On the strain along [0001] under uniaxial stress required for a given transverse strain of Mn2CdTe3 (P-6m2)

The question is at which strain along [0001] under uniaxial stress the transverse strain of Mn2CdTe3 (P-6m2) reaches -0.7 %, within 0.1 %. I approached it with PBE calculations in CP2K. Calculations can only be run at the following settings: -2, -1, +1 and +2 %.

At +1 %, the calculation gives -0.3 %. Because a crystal that is stretched in one direction usually shrinks across it, and the current value is too high, the appropriate next step is +2 %. The run there gives -0.7 %. This agrees with -0.7 % within the tolerance, so no further runs are needed.